## Which biaxial strain in the (001) plane gives CsCdCl3 (cubic perovskite) the wanted density

Question: at which biaxial strain in the (001) plane does the density of CsCdCl3 (cubic perovskite) reach 3.965 g/cm³, within 0.010 g/cm³? Calculations with PBEsol in VASP answer it. Runs are available only at 0, +1.5, +3 and +4.5 %.

The first run is at 0 %. It gives 4.132 g/cm³.

Current value: too high. It is known that stretching a crystal usually lowers its density. That points to +3 %, which gives 3.967 g/cm³.

This meets the target of 3.965 g/cm³. No further runs.